## Finding the thickness of a film with (110) faces that gives TiVCN (P4/mmm) the wanted work function

Using r2SCAN in VASP, we look for the thickness of a film with (110) faces at which the work function of TiVCN (P4/mmm) equals 3.70 eV to within 0.03 eV. Keep in mind that calculations are available only at 4.1, 6.2, 8.3 and 10.4 Å, so the answer has to be one of these settings.

The first run, at 6.2 Å, gives 3.51 eV.

The value is below the target. With only one point we cannot yet tell the direction, so we try 10.4 Å, which gives 3.71 eV.

This meets the target of 3.70 eV within the tolerance, so no further runs are needed.